We want to find, among 13 crystals that contain palladium, one with a net spin moment per atom of 2.23 μB give or take 0.07 μB. Each candidate is calculated in turn using SIESTA with PBEsol.

Here is the density of states near the Fermi level for each candidate, as found in earlier calculations.

| candidate | structure | DOS within 0.2 eV of the Fermi level (states/eV per atom) |
|---|---|---|
| Mn2FePd3 | Cmmm | 0.922 |
| FePd2Pt | F-43m | 0.723 |
| Ni3Pd | Cu3Au type | 1.649 |
| Fe6CoPd | Amm2 | 0.718 |
| Mn3NiPdPt | Pmm2 | 0.506 |
| Fe2PdPt | I4/mmm | 0.634 |
| NiPd | P6/mmm | 1.598 |
| CoPd | R-3m | 1.084 |
| Fe3Co2Pd | P-3m1 | 1.063 |
| MnFeNiPd | Pmmm | 1.020 |
| NiPd | CsCl type | 1.530 |
| Fe2Co3Pd3 | P-4m2 | 0.739 |
| Ni3Pd2 | C2/m | 1.589 |

In earlier results for crystals that contain palladium, the net spin moment per atom was mostly smaller where the density of states near the Fermi level was higher. We use that to pick the next candidate.

To begin, we calculate CoPd and obtain 1.07 μB. The result is below the target. Next is Mn3NiPdPt, whose density of states near the Fermi level is lower at 0.506 states/eV per atom, and it comes out at 2.20 μB. Since the value is within the tolerance, this is the crystal the search was meant to find.